For Pt5Mo (Cm), the task is to tune the biaxial strain in the (001) plane until the volume per atom is 15.06 Å³, within 0.02 Å³. Each setting is calculated with LDA in GPAW. The setup allows runs at 0, +1, +2 and +3 % only, and nothing in between.

The first run, at 0 %, gives 14.71 Å³. Our current value was too low. Physics helps here: stretching a crystal usually gives it more volume. That fixes the side of the next setting, +1 %, and the run there gave 14.83 Å³. A straight line through the last two runs reaches the target at about +2.9 %. The nearest setting available is +3 %, and it gives 15.05 Å³. This lies close enough to the target value of 15.06 Å³, so no further runs are needed.